**The biaxial strain in the (001) plane at which C (diamond) attains a prescribed c-axis lattice thermal conductivity at 300 K**

The target is a c-axis lattice thermal conductivity at 300 K of 2198 W/(m K) for C (diamond), with a tolerance of 30 W/(m K). The biaxial strain in the (001) plane is varied between runs, each calculated with PBEsol in GPAW. At settings other than -1.6, -0.8, +0.8 and +1.6 %, no runs could be done.

The search begins at −0.8 %, where the result is 2515 W/(m K). Being too high, the result calls for a change of setting whose direction is not yet known. The run at +1.6 % gives 2044 W/(m K). A straight line fitted through the two latest points meets the target near +0.82 %. The closest setting available, +0.8 %, yields 2196 W/(m K). At +0.8 % the value is 2196 W/(m K), which satisfies the target. In all, three runs were required.